Calculations with PBEsol in GPAW 26.7.0 determine at which pressure the lattice parameter c of Na3In (I4/mmm) reaches 9.4491 Å within 0.0400 Å. The accessible settings are limited to 0, 2, 4 and 6 GPa.

The first run, at 0 GPa, gives 9.7955 Å. As pressure usually shortens the lattice parameters and the result so far is too high, the search moves to 4 GPa, giving 9.2430 Å.

From a straight line through the last two results, the target lies at about 2.5 GPa. We run at 2 GPa, the nearest setting available, and obtain 9.4665 Å. The target of 9.4491 Å is thus met within tolerance, after three runs.